**Search among crystals that contain selenium for a specified effective hole mass**

Using CP2K 2026.2 with rev-vdW-DF2, 12 crystals that contain selenium are screened one at a time for an effective hole mass of 0.527 mₑ, within 0.020 mₑ. Prior to the calculations, each structure was relaxed with r2SCAN+D3(BJ). Known values of the band gap, from earlier calculations, are as follows.

| candidate | band gap (eV) |
|---|---|
| WMo2Se6 (Cm) | 0.9 |
| ZrHf3Se3S5 (Cm) | 0.6 |
| Hf2Se3S (P3m1) | 0.5 |
| Hf2Sn2Se5S3 (Cm) | 0.7 |
| ZrHfSn4Se4S8 (Cm) | 0.6 |
| ZrHf3Se3S5 (Pm) | 0.7 |
| WMo3Se2S6 (Imm2) | 0.7 |
| Sn2SeS3 (P3m1) | 0.7 |
| Mo3TeSe5 (Cm) | 0.8 |
| W2Se3S (C2/m) | 0.9 |
| W2SeS3 (Cm) | 1.0 |
| H3Se2C4NO (P-1) | 0.7 |

Earlier results for crystals that contain selenium show that those with a larger band gap mostly have a larger effective hole mass. This guides the choice of candidates. Run 1: Hf2Se3S, with 0.262 mₑ. Too low. Moving to a larger band gap, the next candidate is ZrHf3Se3S5 (Cm) (0.6 eV), which gives 0.283 mₑ. Next, Hf2Sn2Se5S3, picked for its larger band gap of 0.7 eV because the last value was too low. It returns 0.517 mₑ. This is the crystal the search was looking for, so it ends here.